Among 11 point defects in crystals that contain tantalum, I wanted to find one with a maximum gap near the Fermi level of 1.1 eV, allowing 0.1 eV. Rather than calculating all of them, I computed the maximum gap near the Fermi level with r2SCAN in the unnamed plane-wave code for one candidate after another.

For each candidate I already have the change in volume per atom from previous calculations, which the following table lists.

| candidate | crystal structure | defect | change in volume (%) |
|---|---|---|---|
| CaTa4O11 | P6_322 | Zr-doped, cell of 32 atoms | 2.21 |
| ScTaO4 | P2/c | Re-doped, cell of 24 atoms | −0.23 |
| TaNb2N3 | Cm | 16.7% W | −0.36 |
| Ta2O5 | Pmmn | 12.5% Cr | −1.98 |
| Ta2NiO6 | P4_2/mnm | Al-doped, cell of 36 atoms | −1.22 |
| TaInO4 | P2/c | 3.12% P | 2.48 |
| Ta3N5 | Cmcm | 16.7% Sn | 2.15 |
| Sr2TaAlO6 | Fm-3m | 16.7% S | 28.96 |
| K3TaO8 | I-42m | Sr-doped, cell of 24 atoms | −0.94 |
| GdTaO4 | C2/c | 12.5% F | 2.06 |
| Sr4TaAlO8 | C2/m | 6.25% N | 0.75 |

For point defects in crystals that contain tantalum, previous results indicate that the maximum gap near the Fermi level is mostly larger when the change in volume per atom is larger. This tells me which candidate to take next.

The search starts with TaInO4 with 3.12% P. Its maximum gap near the Fermi level is 1.4 eV.

The result is above the target. Moving to a smaller change in volume per atom, I took Re-doped ScTaO4, at −0.23 %, which gives 2.1 eV.

The result for Re-doped ScTaO4 does not follow the rule of thumb and lies further from the target. The change in volume per atom is therefore not the only factor, and I continue. As the value is too high, I went on to Al-doped Ta2NiO6, whose change in volume per atom of −1.22 % is smaller. The calculation gives 1.8 eV.

Since the value exceeds the target, the next candidate should have a smaller change in volume per atom. I chose Ta2O5 with 12.5% Cr (−1.98 %) and obtained 1.1 eV.

The search is over: this is the crystal that meets the target of 1.1 eV.